### Tuning the density of In2O3 (C2/m) by share of In replaced by Al

Target: a density of 4.7 g/cm³ ± 0.1 g/cm³ for In2O3 (C2/m). Parameter varied: share of In replaced by Al. Method: PBE, VASP 6.6.1. No setting other than 0, 25, 50, 75 and 100 % can be used in the runs.

The first run is made at 0 % and gives 6.7 g/cm³. The first run used an end setting of the range and its result was too high, so only settings on one side remain. The next is 25 %, which gives 6.1 g/cm³.

Estimate (straight line through the last two runs): about 83 %. Next run at 75 %, nearest available. Result: 4.5 g/cm³. With the target lying between the results at 25 % and 75 %, a run at 50 % follows, returning 5.2 g/cm³. The search ends without a match. Settings 50 % and 75 % are adjacent, and their results bracket the target of 4.7 g/cm³, yet both fall outside the tolerance. The closest is 75 %, giving 4.5 g/cm³. Linear interpolation between them places the target at about 68 %.